## Searching crystals that contain tantalum for a target maximum zone-centre phonon frequency without LO shift

Which of 9 crystals that contain tantalum has a maximum zone-centre phonon frequency without LO shift of 989.58 cm⁻¹, within 20.00 cm⁻¹? This is found by calculations with SevenNet-l3i5 in SevenNet, one candidate at a time.

Earlier calculations give the following values of mean nearest-neighbour distance for the candidates.

```
candidate   structure  mean nearest-neighbour distance (Å)
Ta2NbRu3       P4/mmm                               2.7417
TaSbO4         Pmn2_1                               1.9972
KLiTa2O6          R32                               2.0996
TaSbO5           I4mm                               1.9148
HfTaNiSi2       I-4m2                               2.5107
Ti2Ta3NbN6      P-6m2                               2.1838
TaSi2          I4/mmm                               2.6695
HfTa3C2N2        P3m1                               2.2548
TiTaSnC          P3m1                               2.3465
```

Earlier results are available for crystals that contain tantalum. They show that those with a larger mean nearest-neighbour distance mostly have a lower maximum zone-centre phonon frequency without LO shift, and the candidates are chosen accordingly. A first calculation is made for Ti2Ta3NbN6. It gives 615.43 cm⁻¹. This is too low. So a crystal with a smaller mean nearest-neighbour distance is taken next: TaSbO5, with 1.9148 Å. It gives 982.10 cm⁻¹. The target of 989.58 cm⁻¹ is met by this crystal. The search stops here.